This search uses r2SCAN in VASP 6.6.1 to calculate the minimum direct gap of 12 crystals of space group P3m1, one at a time, until one comes to 0.54 eV within 0.05 eV. The geometries come from an earlier relaxation with PBE+D3(BJ). Already known for all candidates is the mean atomic mass, listed below.

```
candidate,mean atomic mass (u)
GaIn3Te4,116
HfPtSe2S2,99
Mo2TeS3,69
ZrSeS,67
Ga3InTe4,104
WMoTeSe3,107
WSeS,98
Al4Te2SeS,59
SiGe3C4,37
GaIn3TeSe3,97
ScGaO3,33
TiSn4SeS9,59
```

For crystals of space group P3m1, earlier data suggest the mean atomic mass and the minimum direct gap mostly move in opposite directions: a higher mean atomic mass usually means a smaller minimum direct gap. This steers the search.

For the first candidate, GaIn3TeSe3, the calculated minimum direct gap is 0.75 eV.

Too high, so the next pick has a higher mean atomic mass. That is WMoTeSe3, at 107 u, and it comes out at 0.77 eV.

Contrary to the rule of thumb, WMoTeSe3 moved the result away from the target. Other factors besides mean atomic mass are at work, so the search continues. Since the value is too high, GaIn3Te4 is tried next for its higher mean atomic mass of 116 u. It gives 0.53 eV.

That matches 0.54 eV closely enough, so this crystal is the one.